Target for this search: a volume per atom of 26.427 Å³ for AlGaSbAs (R3m), within 0.030 Å³, set by choosing the strain along [0001] under uniaxial stress. The runs are done with PET-OMat-S in UPET. At present, the calculations can be carried out at -2, -1, 0, +1 and +2 % only.

The first run, at 0 %, gives 26.681 Å³. So far the result is too high. It is known that stretching a crystal usually gives it more volume. Following this, the search moves to −1 % and obtains 26.518 Å³.

The linear estimate through the last two points is about −1.6 %. At −2 %, the nearest setting available, the result is 26.352 Å³. No available setting gives a result within the tolerance. The target 26.427 Å³ falls between the results for −2 % and −1 %, two neighbours, and −2 % comes closest at 26.352 Å³. Interpolating in a straight line gives about −1.5 %.